We want to find the thickness of a film with (100) faces at which FeNi (P4/nmm) has a net spin moment per atom of 1.725 μB, give or take 0.002 μB. To find it, we run PBE calculations in VASP. The available settings are limited to 3.7, 5, 6.2 and 7.5 Å.

Starting at 3.7 Å, the result is 1.827 μB. The value from the first run, made at one end of the range of settings, is too high. The remaining candidates all lie on one side of it. Taking 5 Å next, we get 1.730 μB.

The last step went the right way but not far enough, so we go on to 7.5 Å. It gives 1.671 μB. The results at 5 Å and 7.5 Å enclose the target, so 6.2 Å comes next. It yields 1.724 μB. The result is close enough to the target, so we are done after four runs.